Finding the share of P replaced by Bi that gives PtP2 (Pa-3) a prescribed density

At what share of P replaced by Bi does the density of PtP2 (Pa-3) come to 11.8 g/cm³? A result within 0.3 g/cm³ is accepted, and each run is made with PBEsol in GPAW 26.7.0. Only a limited set of settings is available for the calculations, namely 0, 25, 62.5, 75 and 100 %.

First, the calculation is carried out at 0 %. The result is 9.2 g/cm³.

At the first setting, which lies at one end of those available, the value is too low. It follows that the next candidate is 25 %. This run gives 10.8 g/cm³.

The change was in the right direction but too small. A run at 62.5 %, further along, yields 12.5 g/cm³.

No setting meets the tolerance. The neighbouring settings 25 % and 62.5 % give results on either side of 11.8 g/cm³, and the nearer of them, from 62.5 %, is 12.5 g/cm³. Linear interpolation between the two places the target at about 47 %.

The table below lists the runs described above, in the order in which they were performed.

| share replaced (%) | density (g/cm³) |
|---|---|
| 0 | 9.2 |
| 25 | 10.8 |
| 62.5 | 12.5 |